**Screening crystals of space group R-3m by band gap**

Which of 8 crystals of space group R-3m reaches a band gap of 0.6 eV, within 0.1 eV? We answer this with HSE06 in VASP, calculating one candidate at a time. All structures use geometries that r2SCAN+rVV10 relaxed beforehand.

The table below lists the mean atomic mass of each candidate, which is already known.

| candidate | mean atomic mass (u) |
|---|---|
| NiCl2 | 43 |
| GaS | 51 |
| AlSiS | 29 |
| AlS | 30 |
| PbSb2Te4 | 137 |
| BS | 21 |
| Tl2O | 142 |
| InS | 73 |

For crystals of space group R-3m, earlier results link a higher mean atomic mass to a smaller band gap in most cases, and the choice of the next candidate follows this trend.

For GaS, the first candidate, the calculation yields 2.4 eV. The result exceeds the target. We pick PbSb2Te4, with a higher mean atomic mass of 137 u, and obtain 0.6 eV. That matches the target of 0.6 eV within the tolerance, and the search ends after two runs.